Candidates: 9 crystals of space group P3m1. Wanted: a Debye temperature of 674 K, allowing 10 K. Each is calculated in turn with PET-OMat-S in UPET 0.3.1. The candidates and their volumes per atom, known from earlier runs:

| candidate | volume per atom (Å³) |
|---|---|
| HfTi2CN2 | 10.58 |
| AlSbAsN | 20.90 |
| CoCuSnBi | 19.20 |
| InCo2Cu | 14.24 |
| SiGe4Sn | 25.20 |
| MgCd5Te3Se3 | 32.58 |
| B6Sb5P | 17.24 |
| TiAlCu | 14.90 |
| CrWPN | 11.36 |

Earlier results for crystals of space group P3m1 show that those with a larger volume per atom mostly have a lower Debye temperature. Used this to choose the next candidate.

Started with CrWPN. Its Debye temperature comes out at 543 K.

Going to a smaller volume per atom because the value is too low: HfTi2CN2, volume per atom 10.58 Å³, result 669 K.

Match found: this is the crystal that was looked for. Search closed.